# Matching a target mean nearest-neighbour distance among crystals of space group R3m that contain carbon

We look for a mean nearest-neighbour distance of 2.1740 Å, within 0.0200 Å, among 15 crystals of space group R3m that contain carbon. Each candidate is calculated in turn with PBEsol in the unnamed code.

Each candidate's mean atomic mass is known beforehand:

| candidate | mean atomic mass (u) |
|---|---|
| Si3GeSn2C4 | 44.23 |
| Ge4PbC5 | 55.78 |
| ZrNbMoC2 | 60.82 |
| HfTiWC | 105.55 |
| CaBiCN | 68.77 |
| HfTaNbVC4 | 68.92 |
| NbVSiC | 45.99 |
| CaSbCN | 46.96 |
| CaAsCN | 35.25 |
| TiC | 29.94 |
| ZrMoSiC | 56.82 |
| HfNbC | 94.47 |
| Ti2CN | 30.44 |
| ZrTiVC2 | 42.81 |
| TiWCN | 64.43 |

Earlier results for crystals of space group R3m that contain carbon show that those with a higher mean atomic mass mostly have a larger mean nearest-neighbour distance. This guides the choice of the next candidate. The search begins with Ge4PbC5, whose mean nearest-neighbour distance is 1.9891 Å. Too low, so a higher mean atomic mass is wanted next. HfTaNbVC4, with 68.92 u, gives 2.1871 Å. The result is within the tolerance. This is the crystal we were searching for.